Pressure needed for a given mean nearest-neighbour distance in InCu2Au (F-43m)

At which pressure does the mean nearest-neighbour distance of InCu2Au (F-43m) reach 2.6901 Å, within 0.0040 Å? Calculations with PBEsol in SIESTA 5.4.2 answer this. The runs are limited to 0, 4, 8, 12 and 16 GPa.

At 8 GPa, the first run yields 2.6711 Å.
The value so far is too low. We know that pressure usually brings the atoms closer together. This points to 0 GPa as the next setting. It gives 2.7165 Å.
By a linear estimate, the target lies at about 4.7 GPa. The next run is at 4 GPa, the nearest available setting. It yields 2.6928 Å.
This result meets the target. The search stops after three runs.